# Searching over the biaxial strain in the (0001) plane for a target band gap in AlN (wurtzite)

Our question concerns AlN (wurtzite): for which biaxial strain in the (0001) plane is its band gap equal to 4.685 eV, within a tolerance of 0.030 eV? We answer it by calculation, using Quantum ESPRESSO 7.5 with revPBE+D3(BJ). The calculations can be carried out only at the following settings: -1.5, -0.75, 0, +0.75 and +1.5 %.

We begin at 0 % and obtain 4.361 eV.

The result falls short of the target. With only one point, the right direction is unknown, so a second calculation follows at +0.75 %. It gives 4.207 eV.

If we draw a straight line through the last two runs, it meets the target at roughly -1.58 %. We therefore take the nearest available setting, -1.5 %, and obtain 4.669 eV.

With this result the target is met within the tolerance. In total the search required three runs.